## Which of the crystals that contain scandium has the formation energy we are after?

The search is for one of 12 crystals that contain scandium with a formation energy of -0.34 eV/atom, give or take 0.08 eV/atom. Each candidate is calculated in turn with PBE in GPAW.

Previous calculations provide a starting point: the mean nearest-neighbour distance of each candidate, shown here.

\begin{tabular}{lr}
\hline
candidate & mean nearest-neighbour distance (Å) \\
\hline
Ba2ScBiO6 (P4/mmm) & 2.265 \\
Lu2ScZn9 (P-3m1) & 2.895 \\
La2ScAl3O9 (Cmmm) & 2.020 \\
BaScInSi2 (Cmmm) & 2.785 \\
Lu3ScAg4 (Im-3m) & 3.062 \\
Li2ScTaIr4 (R-3m) & 2.645 \\
Sc2BeP2Te (P-6m2) & 2.374 \\
Sc2PBr2Cl (Pmmm) & 2.617 \\
Sc2CS (P3m1) & 2.211 \\
ScZn2CuS4 (I-42m) & 2.361 \\
ScAuTeS (R3m) & 2.531 \\
Sc2Ru2SiGe (Pmn2\_1) & 2.566 \\
\hline
\end{tabular}

Earlier results for crystals that contain scandium offer a useful guide: those with a larger mean nearest-neighbour distance mostly have a higher formation energy as well. Sc2BeP2Te goes first, and its formation energy comes out at -0.81 eV/atom. The value lies below the target. A crystal with a larger mean nearest-neighbour distance should help, so ScAuTeS (2.531 Å) is next, giving -0.74 eV/atom. Since the value falls short, we look for a larger mean nearest-neighbour distance and choose Li2ScTaIr4, with 2.645 Å. Its result is -0.53 eV/atom. The linear estimate from the last two results is a mean nearest-neighbour distance of about 2.748 Å. That makes BaScInSi2, with 2.785 Å, the nearest remaining match, and it gives -0.33 eV/atom. So this is the crystal we set out to find, and it took four runs to get there.